# Determination of the share of I replaced by Cl that yields a target band gap in KI (rock salt)

Calculations with PBE+D3(BJ) in ABINIT are used to find the share of I replaced by Cl at which the band gap of KI (rock salt) is 4.383 eV, within 0.060 eV. Only the settings 0, 25, 50, 75 and 100 % are accessible to the calculations.

The first run, at 75 %, gives 4.657 eV.
The first result lies above the target, but the direction in which to proceed cannot be inferred from one run. At 50 %, the value is 4.343 eV.
Since this is within the tolerance, the search terminates here, having required two runs.